This search aimed to find the strain along [0001] under uniaxial stress that brings the density of MoN (P6_3mc) to 9.27 g/cm³, within 0.01 g/cm³. All runs used PBEsol in VASP 6.6.1. The possible settings were -3, -1.5, 0, +1.5 and +3 %, and runs were restricted to these.

A first run was made at -3 % and gave 9.36 g/cm³. Because stretching a crystal usually lowers its density and the last result was too high, the next setting followed directly: -1.5 %. Its run gave 9.32 g/cm³. From a linear estimate through the last two runs, the target lay at about +0.4 %. We ran the nearest available setting, 0 %, and got 9.27 g/cm³. With that, the target was met and the search was closed.